The question is: what share of S replaced by Te brings the effective hole mass of WMoSe2S2 (Pm) to 0.987 mₑ, to within 0.020 mₑ? The calculations use optB88-vdW in CP2K. All structures had first been relaxed with r2SCAN+D3(BJ). The properties were then calculated with another method. Runs can be done at 25, 50, 75 and 100 %, and at no other setting.

Starting at 100 %, the calculation gives 1.394 mₑ. The result of the first run, made at the edge of the range of settings, was above the target. This leaves settings on one side only. Of these, 75 % is run next, with the result 1.178 mₑ. A linear estimate from the last two runs puts the target near 53 %. We use the closest available setting, 50 %. It gives 1.058 mₑ. The linear estimate from the last two runs is about 35 %. At 25 %, the nearest available setting, the result is 0.993 mₑ. This is within the tolerance, so the search ends.